Among 11 crystals that contain gallium, we search for one with a band gap of 1.6 eV within 0.1 eV. Candidates are computed one by one using LDA in Quantum ESPRESSO 7.5. Crystal structures were relaxed beforehand with PBE. The table below lists the known mean atomic mass of every candidate.

| candidate | structure | mean atomic mass (u) |
|---|---|---|
| AlGaO3 | R3c | 29 |
| Y2GaInN4 | Cm | 52 |
| ScGaO3 | R3c | 33 |
| Nb3Ga3N8 | Pm | 43 |
| Ga6AsP5 | R3 | 54 |
| MgGa2O4 | R3m | 33 |
| AlGa2InO6 | R3 | 38 |
| GaAl3N4 | P3m1 | 26 |
| GaNi6Ge | P4/mmm | 62 |
| AlGaBiAs | Pmm2 | 95 |
| Al2GaInO6 | Cm | 33 |

The choice of candidates relies on a trend from earlier results for crystals that contain gallium: a higher mean atomic mass mostly goes with a smaller band gap.

1. For ScGaO3, the first candidate, the calculated band gap is 3.5 eV.
2. Next is GaNi6Ge, whose mean atomic mass of 62 u is higher. Its result is 0.0 eV.
3. The linear estimate for mean atomic mass is about 49 u. Of the remaining candidates, Y2GaInN4 (52 u) is nearest and returns 0.8 eV.
4. Following a straight line through the last two results points to a mean atomic mass of roughly 42 u. The nearest candidate, Nb3Ga3N8 with 43 u, gives 1.5 eV.

This crystal is the one sought, and the search ends after four runs.